We screen 9 crystals that contain magnesium for a Young's modulus of 165 GPa, allowing 5 GPa, with sequential MACE-MPA-0 calculations in MACE. Earlier calculations give the following values of volume per atom for the candidates.

| candidate | volume per atom (Å³) |
|---|---|
| Mg4ZrSnO8 (F-43m) | 11.8 |
| Na4MgZnSi2O8 (P1) | 13.2 |
| Mg3Si2GeP3N3 (P31m) | 15.8 |
| Mg5MnTe4Se2 (Cm) | 31.7 |
| MgCd2SnO4 (Pmm2) | 16.6 |
| Mg2In2HgPb (Pm) | 25.4 |
| MgPb3S4 (Pm-3m) | 25.5 |
| MgGeBiN (P3m1) | 22.6 |
| MgSiN2 (R3m) | 11.1 |

The choice of candidates follows a trend seen in earlier results for crystals that contain magnesium. In these, a larger volume per atom usually comes with a lower Young's modulus.

The search begins with MgCd2SnO4, which yields 39 GPa. To bring the value up, we move to MgSiN2, which has a smaller volume per atom (11.1 Å³). Its result is 162 GPa. This crystal fulfils the criterion, which concludes the search.